GaP (zinc blende): finding the share of P replaced by Sb that gives a chosen density

At what share of P replaced by Sb does the density of GaP (zinc blende) reach 5.564 g/cm³, within 0.050 g/cm³? Calculations with r2SCAN+D3(BJ)-ATM in the unnamed code answer this question. Calculations can be run only at the settings 0, 12.5, 50, 87.5 and 100 %.

Starting at 0 %, we obtain 4.172 g/cm³. The opening run sat at one end of the range of settings. Its value is too low. This leaves only the settings on one side. The search continues with 50 %, which yields 5.053 g/cm³. By a linear estimate, the target lies at about 79 %. The closest setting we can use is 87.5 %, which gives 5.472 g/cm³. The last two runs define a straight line. It meets the target at roughly 96 %, so the next run is at 100 %. The value is 5.588 g/cm³. With this result the target is met within the tolerance. In total the search took four runs.

For reference, the next table records every run in this section. The rows follow the order in which the runs were made.

```
share replaced (%),density (g/cm³)
0,4.172
50,5.053
87.5,5.472
100,5.588
```